We want the mean nearest-neighbour distance of Sc4AlGaIn2N8 (Cm) to be 2.164 Å, give or take 0.002 Å. The setting we change is the strain along [010] under uniaxial stress. Each run is a PBEsol calculation in VASP 6.6.1. Only a fixed set of settings can be run: 0, +1.5, +3 and +4.5 %.

First run: at 0 %, we get 2.177 Å. The first run sat at one end of the settings, and the value was too high. There is nowhere to go but the other way. So the next run uses +3 %, which gives 2.147 Å. From the last two runs, a linear estimate puts the target at about +1.3 %. We take +1.5 %, the closest available. It gives 2.163 Å. That is within the tolerance, so the search stops here.